Tuning the volume per atom of Zr (fcc) by share of Zr replaced by Ti

Target: a volume per atom of 20.887 Å³ for Zr (fcc), within 0.300 Å³. Calculations with PBEsol in CP2K 2026.2 search over share of Zr replaced by Ti. Only the settings 0, 25, 50, 75 and 100 % are available for runs.

A first calculation at 50 % yields 19.587 Å³.

That is too low, and one run does not show which way to go. A second run at 75 % gives 18.122 Å³.

On a straight line through the last two points, the target lies at about 28 %. A run at the nearest setting, 25 %, gives 21.030 Å³.

This is within tolerance of the target, 20.887 Å³, and the search ends after three runs.